One candidate at a time, PBE calculations in the unnamed plane-wave code give the work function of 12 films with (100) faces that contain oxygen, until one reaches 5.8 eV within 0.1 eV. For each candidate, the mean nearest-neighbour distance is already known from earlier calculations:

| candidate | crystal structure | film | mean nearest-neighbour distance (Å) |
|---|---|---|---|
| Ba6Ca4Pd5O15(100) | – | 10 Å, Ca at the surface | 2.191 |
| TaWO4(100) | P-42_1m | 5.0 Å | 1.914 |
| In3Cu5O4(100) | P2 | 9.0 Å | 1.974 |
| YTiO3(100) | Pnma | 8.6 Å | 2.016 |
| WO2(100) | rutile | 7.5 Å | 1.948 |
| MgCoCu4O6(100) | – | 8 Å, Mg at the surface | 1.896 |
| ZrTi2O(100) | Cmmm | 9.3 Å | 2.139 |
| Nd2CuO4(100) | I4/mmm | 3.9 Å | 2.095 |
| VO2(100) | P4_2/mnm | 11.5 Å | 1.854 |
| TiWO4(100) | P-42_1m | 9.6 Å | 1.899 |
| CoCu2O3(100) | Pmmn | 5.7 Å | 1.794 |
| Ba4Sr8As6O3(100) | – | 7 Å, Ba at the surface | 2.763 |

The choice of candidate follows a trend from earlier results for films with (100) faces that contain oxygen: where the mean nearest-neighbour distance is larger, the work function is mostly smaller.

For Nd2CuO4(100), the first candidate, the result is 4.1 eV. The result lies below the target. Next is CoCu2O3(100), whose mean nearest-neighbour distance of 1.794 Å is smaller, and the calculation gives 5.9 eV. This crystal meets the target of 5.8 eV, found after two runs.